**Worked problem: a target maximum zone-centre phonon frequency without LO shift among crystals of space group P6_3/m**

Question: which of the 8 crystals of space group P6_3/m reaches a maximum zone-centre phonon frequency without LO shift of 1262.6 cm⁻¹, within 30.0 cm⁻¹? It is answered by calculating one candidate at a time with PBEsol in VASP 6.6.1.

From earlier calculations, the candidates have the mean nearest-neighbour distances shown in the table.

| candidate | mean nearest-neighbour distance (Å) |
|---|---|
| YCl3 | 2.750 |
| LaBr3 | 3.063 |
| LaCl3 | 2.916 |
| Sn3N4 | 2.030 |
| Ge3N4 | 1.836 |
| ScCl3 | 2.496 |
| SiP2O7 | 1.550 |
| Si3N4 | 1.737 |

To choose the next candidate, use the trend seen earlier for crystals of space group P6_3/m: those with a larger mean nearest-neighbour distance mostly have a lower maximum zone-centre phonon frequency without LO shift.

Candidate one, ScCl3, has a maximum zone-centre phonon frequency without LO shift of 352.7 cm⁻¹.

The result lies below the target, so Si3N4, whose mean nearest-neighbour distance is smaller at 1.737 Å, is tried. It gives 1041.5 cm⁻¹.

Since the value is too low, the search moves to a smaller mean nearest-neighbour distance. The choice is SiP2O7 (1.550 Å), which gives 1260.1 cm⁻¹.

Match found. The search is complete after three runs.